# Finding the biaxial strain in the (100) plane that gives ScPb2SbO6 (P4/mmm) a desired mean nearest-neighbour distance

To find out which biaxial strain in the (100) plane gives ScPb2SbO6 (P4/mmm) a mean nearest-neighbour distance of 2.158 Å, within 0.001 Å, we carry out a series of r2SCAN+rVV10 calculations in the unnamed code. Calculations are available only at the following settings: 0, +1.2, +2.4 and +3.6 %.

We begin at +1.2 % and obtain 2.155 Å. The value so far is too low. Since stretching a crystal usually moves its atoms apart, the next setting to try is +3.6 %, which gives 2.163 Å.

The last two runs, joined by a straight line, suggest about +2.1 %. We therefore try +2.4 %, the nearest available setting, which gives 2.158 Å. This is close enough to 2.158 Å to end the search, which took three runs in total.